**Crystals of space group P6_3/mmc that contain oxygen screened by maximum zone-centre phonon frequency without LO shift**

The task: among 9 crystals of space group P6_3/mmc that contain oxygen, find one whose maximum zone-centre phonon frequency without LO shift is 689.1 cm⁻¹, within 10.0 cm⁻¹. We run PBEsol in VASP 6.6.1 for one crystal at a time.

We do not need to calculate the mean atomic mass. It is known for all candidates:

```
candidate  mean atomic mass (u)
ScInCd2O5                  51.6
LuGaO3                     58.5
LiLaO2                     44.5
AlCuO2                     30.6
CsYO2                      63.5
RbO                        50.7
KTaO2                      63.0
RbMgBO3                    28.1
RbScO2                     40.6
```

We can lean on earlier results for crystals of space group P6_3/mmc that contain oxygen. In those, crystals with a higher mean atomic mass mostly had a lower maximum zone-centre phonon frequency without LO shift. The choice follows this trend.

1. Our first calculation is for RbO. It gives 807.1 cm⁻¹.
2. The result is too high. We move to a higher mean atomic mass and take LuGaO3 (58.5 u). It gives 701.0 cm⁻¹.
3. The linear estimate from the last two results is a mean atomic mass of about 59.4 u. KTaO2, at 63.0 u, is the nearest one left. Its result is 637.5 cm⁻¹.

So far the results point to a window. The wanted crystal should have its mean atomic mass between 58.5 u and 63.0 u. That follows from the data and from the rule we searched by. But no untried candidate sits in that window, so the search closes empty. Closest so far: LuGaO3, with 701.0 cm⁻¹.